Finding a Fermi velocity match among crystals that contain tellurium

Search across 12 crystals that contain tellurium. Target Fermi velocity: 3.327 ×10⁵ m/s ± 0.100 ×10⁵ m/s. Each candidate is run with PBE in GPAW 26.7.0. Before this step, each structure was relaxed with PBEsol.

Mean atomic mass, already available, per candidate:

| candidate | structure | mean atomic mass (u) |
|---|---|---|
| NiSnTe2 | R-3m | 108.15 |
| Fe2TeO | R-3m | 63.82 |
| MnFeTe2 | P-3m1 | 91.50 |
| CdTe | NiAs type | 120.00 |
| CoNiTe2 | R-3m | 93.21 |
| MgNiTe2 | P-4m2 | 84.55 |
| GaTlTe2 | P4/mmm | 132.33 |
| PtPbTeS | R3m | 140.49 |
| CdSnTeSe | R3m | 109.42 |
| Ta2GeTe | Imm2 | 140.53 |
| HgPbTeSe | R3m | 153.59 |
| Mn2TeSe | P-6m2 | 79.11 |

Earlier results on crystals that contain tellurium show a trend: where mean atomic mass is higher, Fermi velocity is mostly higher. Candidates are chosen with this in mind. Run 1, MgNiTe2: 4.062 ×10⁵ m/s. The result is above target, so Fe2TeO, with a lower mean atomic mass of 63.82 u, is next. It gives 2.795 ×10⁵ m/s. From a linear estimate, the target lies at a mean atomic mass of about 72.52 u. Mn2TeSe has 79.11 u and yields 3.312 ×10⁵ m/s. Match found after three runs: this is the crystal that was sought.